So here's the problem: for CoNi6Pt (P4/mmm), what share of Ni replaced by Cu gives a maximum atomic spin moment of 1.532 μB, to within 0.020 μB? We'll work it out with PBE calculations in the unnamed code. We can only run the calculation at a fixed set of settings, namely 0, 16.7, 66.7, 91.7 and 100 %.

Our first setting is 0 %, and it gives 1.875 μB. So the opening run was at the edge of the range, and it gave too high a value. There is no room to go further out, which means every remaining candidate is on one side. We take 16.7 % next and get 1.845 μB. The last step helped but didn't get us there, so we push on to 66.7 %, which gives 1.759 μB. We moved in the right direction but fell short, so the next run is further on, at 91.7 %, giving 1.635 μB. That went the right way without reaching the target. Going further, to 100 %, gives 1.535 μB. So the result falls within the tolerance, and the search is finished after five runs.